**Screening crystals that contain boron by Young's modulus**

Which of 17 crystals that contain boron had a Young's modulus of 224 GPa, within 10 GPa? We calculated one candidate after another with MACE-MPA-0 in MACE 0.3.16. Each candidate's volume per atom, taken from earlier calculations, is given in the table.

| candidate | structure | volume per atom (Å³) |
|---|---|---|
| Ti5NiSi2B | Amm2 | 13.85 |
| AlBPN | P3m1 | 11.74 |
| AlGa2BAs4 | Cm | 21.14 |
| VMn3Al2B4 | Cm | 9.34 |
| CrFeB7C | Pm | 7.13 |
| FeCo2Mo3B3 | Amm2 | 10.17 |
| Fe2PtRhB4 | Pm | 9.32 |
| Al2CuB6 | R-3m | 8.34 |
| B6SbAsP4 | C222 | 13.07 |
| Ba3Sn2B6O16 | P-1 | 12.98 |
| BPO4 | I-4 | 11.07 |
| YFeBC | P4mm | 12.22 |
| FeCo2NiB4 | Pm | 7.80 |
| Sc3PbB | Pm-3m | 20.59 |
| NaLiB2O4 | C2 | 8.20 |
| SrSc2B2O7 | R32 | 16.99 |
| B2SeC | I-42d | 10.24 |

Earlier results for crystals that contain boron showed that those with a larger volume per atom mostly had a lower Young's modulus, and this guided the choice.

The search began with CrFeB7C, at 417 GPa. The value exceeded the target, so we moved to a larger volume per atom and took Ti5NiSi2B (13.85 Å³), which gave 222 GPa. That matched the target of 224 GPa, so the search stopped after two runs.